Calculations with PBE in VASP were used to find the biaxial strain in the (0001) plane that brings the minimum direct gap of Sc2AlInO6 (R3) to 3.67 eV within 0.02 eV. The structures used in these calculations had previously been relaxed with LDA. The computed settings are restricted to 0, +0.5, +1 and +1.5 %.

The first run, at +0.5 %, gives 3.74 eV.

Since the result exceeds the target and one run does not indicate the direction, a second calculation was made at 0 %. It yields 3.86 eV.

From a straight line through the previous two runs, the target is expected at about +0.79 %. The next run was therefore made at +1 % and gives 3.63 eV.

Neither +0.5 % nor +1 %, which are neighbouring settings, gives a result within the tolerance of the target, although the target of 3.67 eV lies between their results. The closer of the two is +1 %, at 3.63 eV. The target would be reached at about +0.82 % on a straight line between them.